**Searching crystals of space group Cmm2 for a chosen maximum zone-centre phonon frequency without LO shift**

We have 11 crystals of space group Cmm2 and want one whose maximum zone-centre phonon frequency without LO shift is 413.10 cm⁻¹, give or take 20.00 cm⁻¹. The maximum zone-centre phonon frequency without LO shift is calculated with VASP at the PBEsol level, one crystal at a time.

The table below lists the volume per atom of each candidate, taken from earlier calculations.

```
candidate,volume per atom (Å³)
Zr2GeSnO8,11.77
Ti2GeSnO8,10.60
TaAg3Te2Se2,29.80
BeCd3Se2S2,23.24
TaWMo2,15.94
TiSiSn2O8,10.58
TiTaW2,16.23
Hf2GeSnO8,11.58
TaW2Mo,16.02
WMoO6,13.96
Si5Sn2Pb,25.35
```

We can use earlier results for crystals of space group Cmm2 here: those with a larger volume per atom mostly have a lower maximum zone-centre phonon frequency without LO shift, so this guides the choice.

We begin with BeCd3Se2S2, which gives a maximum zone-centre phonon frequency without LO shift of 481.72 cm⁻¹.

Too high. Following the rule of thumb, we move to a larger volume per atom and try Si5Sn2Pb (25.35 Å³), which gives 415.53 cm⁻¹.

That is close enough to the target of 413.10 cm⁻¹, so the search ends with this crystal.